Among 16 crystals that contain selenium, the goal is an elastic constant C33 of 54.9 GPa, within 0.9 GPa. Candidates are calculated individually with rVV10 using the unnamed code. Here is the volume per atom for each candidate, taken from earlier calculations:

```
candidate          volume per atom (Å³)
W2Te3Se (P3m1)                   25.216
VW3Se2S6 (P3m1)                  19.115
WMoTe2Se2 (P-6m2)                23.852
NbW3Se8 (P-6m2)                  21.733
SnSe2 (CdI2 type)                27.018
Cr2SiGeSe6 (R3)                  22.896
W4Te7Se (P3m1)                   25.920
ReSeS (P-6m2)                    19.769
WMoSe4 (P-6m2)                   21.357
MgGa2Se4 (R-3m)                  25.140
GaInSe2 (R3m)                    28.017
Zr2Te3Se (P3m1)                  30.324
Pt2TeSe2S (P3m1)                 22.191
SiSe2 (CdI2 type)                22.307
ZrSnSeS3 (P3m1)                  24.259
NbSe2 (P6_3/mmc)                 23.046
```

Among crystals that contain selenium, the earlier results show a trend: a larger volume per atom mostly comes with a lower elastic constant C33. This tells us where to look.

Starting with Pt2TeSe2S, the calculated elastic constant C33 is 41.8 GPa. That falls short, so the next candidate is ReSeS, with a smaller volume per atom of 19.769 Å³. Its result is 60.2 GPa. A linear estimate based on the last two results points to a volume per atom of around 20.467 Å³. I took WMoSe4, whose volume per atom of 21.357 Å³ is closest, and got 55.5 GPa. With this result the crystal counts as a match for 54.9 GPa, and no further candidates need to be checked.